The question is which strain along [0001] under uniaxial stress gives MgSiO3 (R3c) a density of 3.703 g/cm³, with a tolerance of 0.008 g/cm³. Rigid-ion Morse calculations in LAMMPS settle it. The choice is limited to -3, -1.5, 0, +1.5 and +3 %, since calculations are possible at these settings and at no others.

A first run at 0 % yields 3.748 g/cm³. It is known that stretching a crystal usually lowers its density. Because the current value is too high, the next run used +3 % and obtained 3.666 g/cm³. A linear estimate puts the target at roughly +1.6 %, so the next run is at +1.5 %, the closest setting. It gives 3.708 g/cm³. This is within the tolerance. The search is complete after three runs.